## Screening crystals that contain phosphorus for a wanted effective electron mass

Task: find which of 10 crystals that contain phosphorus has an effective electron mass of 0.046 mₑ within 0.010 mₑ, calculating the effective electron mass with PBEsol in Quantum ESPRESSO for one candidate at a time. Earlier calculations give the minimum direct gap of each candidate:

```
candidate         structure  minimum direct gap (eV)
Al3GaAs2P2              R3m                     1.58
AlGaIn3P5               R3m                     0.77
Al2GaIn3As3P3            Cm                     0.92
ScGaAsP                 R3m                     1.18
InB2PN2                P3m1                     0.34
Ga4As3P                 R3m                     0.66
LiMgP          half-Heusler                     2.43
Ga2In3P5              I-4m2                     0.84
Al2GaInAs3P              Pm                     0.99
GaIn5As2P4               P1                     0.36
```

The choice is guided by earlier results for crystals that contain phosphorus: a larger minimum direct gap mostly means a larger effective electron mass.

For AlGaIn3P5, tried first, the effective electron mass comes out at 0.100 mₑ. To come down, the search turns to a smaller minimum direct gap: Ga4As3P (minimum direct gap 0.66 eV) yields 0.047 mₑ. The result meets 0.046 mₑ within the tolerance, and this crystal is the one looked for.